### Which of the crystals that contain silver meets a target minimum optical phonon frequency

Here we search 11 crystals that contain silver for a minimum optical phonon frequency of 33.19 cm⁻¹, to within 2.00 cm⁻¹. Each candidate is calculated in turn with PET-OMat-S, using UPET 0.3.1.

Here is the bulk modulus for each candidate, taken from earlier calculations.

```
candidate           bulk modulus (GPa)
Ti2Al5Ag (P2)                     95.6
Zr2AgC (P6_3/mmc)                109.8
Sc2AlAg5 (R-3m)                   88.7
Ag3AsSe4 (I-42m)                  44.5
La2Ag17 (R-3m)                    74.9
Co3Ag3Sn2 (R-3m)                 102.2
NaAgSe (Pnma)                     39.9
NiAgAsI (R3m)                     55.8
LaCoAgSi2 (I-4m2)                103.4
TiAlAg (P6_3/mmc)                106.5
Cs2CrAgCl6 (P-3m1)                 9.3
```

Earlier results for crystals that contain silver show that those with a higher bulk modulus mostly have a higher minimum optical phonon frequency, which helps guide the choice.

Candidate one is Co3Ag3Sn2, and it gives 58.28 cm⁻¹. Above target. Next is La2Ag17, chosen for its lower bulk modulus (74.9 GPa), and it gives 32.02 cm⁻¹. This is the crystal we were looking for, found after two runs.